For Ni2Pt (P-3m1), we look for the thickness of a film with (10-11) faces that gives a work function of 5.26 eV within 0.01 eV. Each run is a calculation with PBEsol in VASP. The setup permits calculations at 4.3, 6.4, 8.5 and 10.7 Å, and no other values can be chosen.

Starting at 6.4 Å, the value comes out as 5.19 eV. The result falls short of the target. With only one run, the direction is not yet known, so 10.7 Å is tried next, giving 5.15 eV. The value moved away from the target. The search therefore turns to 4.3 Å, on the other side, which gives 5.25 eV. With this value the target of 5.26 eV is met within the tolerance, and the search is finished.